**Tuning the density of states near the Fermi level of NbP (WC type) by biaxial strain in the (0001) plane**

The density of states near the Fermi level of NbP (WC type) should reach 0.238 states/eV per atom within 0.004 states/eV per atom. The biaxial strain in the (0001) plane is varied to find the point. Method: WC, program: Elk 10.4.9. Geometry relaxation was done separately, using PBEsol. The available settings are -1.5, -0.75, 0, +0.75 and +1.5 %. No others can be run.

Run 1, at 0 %: 0.256 states/eV per atom. The value lies above the target. A second run at -0.75 % should show the direction. It gives 0.236 states/eV per atom. This is within the tolerance. The search ends here. Exactly 0.238 states/eV per atom corresponds to about -0.675 %, interpolated between runs.